### Screening films with (100) faces that contain oxygen for a chosen electron affinity

Runs with PBE in VASP are used to find a crystal with an electron affinity of 3.4 eV, within 0.1 eV. There are 11 films with (100) faces that contain oxygen to choose from, and they are calculated one at a time. The crystal structures had been relaxed with PBEsol before these calculations.

For each candidate, the band gap is already known from previous calculations. The table collects these values.

```
candidate,crystal structure,film,band gap (eV)
Zr2SeO3(100),–,"10 Å, Se at the surface",0.7
CdSO4(100),Pmn2_1,16.3 Å,3.0
SrTiO3(100),I4/mcm,5.5 Å,3.2
Sb2PClO(100),P4/nmm,7.8 Å,0.5
GeSnO4(100),P-42_1m,9.2 Å,1.7
HgSO4(100),Pmn2_1,16.4 Å,1.5
HfTiO4(100),Pmn2_1,7.8 Å,3.9
Ga2O3(100),C2/m,11.9 Å,2.2
ZrTiO4(100),Pmn2_1,5.8 Å,4.1
Hf2Ti2SO7(100),–,"8 Å, S at the surface",2.9
SiGeO4(100),Pmn2_1,8.3 Å,1.2
```

The choice of candidates is guided by earlier results. For films with (100) faces that contain oxygen, those with a larger band gap mostly have a smaller electron affinity. The first candidate is HgSO4(100). Its electron affinity comes out as 6.0 eV. The target is lower than this. A larger band gap is needed. ZrTiO4(100), with 4.1 eV, yields 3.4 eV. The tolerance is met. The search ends after two runs.